## A target formation energy among crystals that contain titanium

The search looks among 11 crystals that contain titanium for one with a formation energy of -2.8623 eV/atom, within 0.1000 eV/atom. Each candidate is calculated in turn with LDA in CP2K. Earlier calculations provide the mean nearest-neighbour distance of all candidates. They are collected in the table below.

| candidate | structure | mean nearest-neighbour distance (Å) |
|---|---|---|
| ZrTiSnPb3O9 | Pm | 2.0313 |
| PbTiO3 | I4/m | 1.8956 |
| Ti2As3P2I3 | Cm | 2.4289 |
| TiInP2 | P4/mmm | 2.5561 |
| KTiPCl | R3m | 2.6316 |
| TiMoSeS3 | P3m1 | 2.4082 |
| TiMnO3 | R3c | 1.8971 |
| YTiO3 | cubic perovskite | 2.0597 |
| ZrTiS4 | P-3m1 | 2.4599 |
| La3Ti2N3O4 | I-4m2 | 2.1227 |
| Zr3TiO8 | P-43m | 1.9817 |

The search was guided by earlier results for crystals that contain titanium. In these, the formation energy is mostly higher where the mean nearest-neighbour distance is larger. YTiO3 is calculated first. Its formation energy comes out as -3.3831 eV/atom. The value is too low. The search moves to a larger mean nearest-neighbour distance. La3Ti2N3O4, with 2.1227 Å, gives -2.8540 eV/atom. This crystal is therefore the one sought.